Our goal: tune the biaxial strain in the (111) plane until the density of NiSi2 (fluorite) comes to 4.701 g/cm³, to within 0.005 g/cm³. Each run is a SevenNet-l3i5 calculation done in SevenNet 0.13.0. The settings we can run are -2, -1, 0, +1 and +2 %, and those are the only ones available to us.

A first run at -2 % gives 4.797 g/cm³. Here the physics tells us where to go: stretching a crystal usually lowers its density. Our value is too high, so we step to -1 % and get 4.775 g/cm³. The linear estimate from the last two runs is about +2.4 %. We take +2 %, the nearest setting we have, which gives 4.699 g/cm³. That is within the tolerance, and the search stops after three runs.